### The mean nearest-neighbour distance of crystals of two elements: selecting a candidate with a desired value

To find a crystal with a mean nearest-neighbour distance of 2.3911 Å, within 0.0500 Å, among 13 crystals of two elements, the candidates are calculated successively with r2SCAN+rVV10 in VASP.

Known values of the mean atomic mass for all candidates are collected in the table below.

| candidate | structure | mean atomic mass (u) |
|---|---|---|
| InSb | P4/mmm | 118 |
| AlW | Cmmm | 105 |
| CaC2 | I4/mmm | 21 |
| BN | zinc blende | 12 |
| Nb3Cu | Cmmm | 86 |
| MoO3 | Pnma | 36 |
| BeS | NiAs type | 21 |
| SnSe | NiAs type | 99 |
| CoO | rock salt | 37 |
| KCl | rock salt | 37 |
| CrSe2 | P6_3/mmc | 70 |
| SnS | rock salt | 75 |
| Bi2O3 | Fd-3m | 93 |

Earlier results for crystals of two elements show that those with a higher mean atomic mass mostly have a larger mean nearest-neighbour distance, and this guides the choice of candidates.

CaC2 is calculated first and gives 1.6928 Å. Being too low, this value points to a crystal with a higher mean atomic mass. CrSe2, with 70 u, is calculated next and gives 2.4146 Å. The result matches the target of 2.3911 Å, so this crystal is the one sought.